Here we have 10 crystals of space group R32, and we want the one whose density is 8.4 g/cm³, give or take 0.2 g/cm³. The density of each candidate gets calculated with PW91 in SIESTA, one after the other. Each candidate comes with a known mean atomic mass:

```
candidate	mean atomic mass (u)
Au5Sn	183.93
ScAlO3	23.99
Mg5Au	53.08
ScInO3	41.55
Mg5Pb	54.79
BaLa2TiO6	55.90
Mg5Ag	38.23
Sc2TiBiO6	44.28
Ba2Au3Sb3O8	84.93
Lu2YScO6	57.98
```

So for crystals of space group R32, earlier results say the mean atomic mass and the density mostly rise together. A higher mean atomic mass tends to mean a higher density, and we pick on that basis.

First up is Mg5Au, at 4.3 g/cm³.

The result lies below the target. The next candidate therefore has a higher mean atomic mass, namely Lu2YScO6 at 57.98 u, and gives 6.9 g/cm³.

Below the target. Next is Ba2Au3Sb3O8, whose mean atomic mass is higher at 84.93 u, giving 8.5 g/cm³.

So the search is over, since this crystal is the one being looked for.